We want to find the biaxial strain in the (001) plane at which WMoSi4 (C2/m) has a volume per atom of 13.787 Å³, with a tolerance of 0.020 Å³. To do this, we run PBE calculations in VASP 6.6.1 at several settings. Runs were not possible at arbitrary settings. We could use 0, +0.75, +1.5 and +2.25 % and no others.

We begin at 0 % and obtain 13.631 Å³.

The result so far is too low. Since stretching a crystal usually gives it more volume, the next setting should lie on the side that corrects this, so we ran +0.75 %, which gave 13.790 Å³.

This meets the target within the tolerance, and the search stops here. All together, two runs were made.

Interpolated between the runs we have, a value of exactly 13.787 Å³ lies at about +0.736 %.